Calculations with LDA in VASP 6.6.1 were used to determine at which pressure the lattice parameter a of La3ScGe3 (P-6m2) comes to 4.5477 Å, within 0.0020 Å. Runs are available at 0, 1.5, 3 and 4.5 GPa and at no other settings, which means the setting in question can only be one of these.

The search begins at 3 GPa, where the result is 4.5568 Å.
It is known that pressure usually shortens the lattice parameters. With the current value too high, this pointed the search toward 4.5 GPa, and the run there gave 4.5465 Å.
Since the value is within the tolerance, the search ends at this run, having used two runs in total.
By interpolation between the runs, exactly 4.5477 Å would fall at about 4.33 GPa.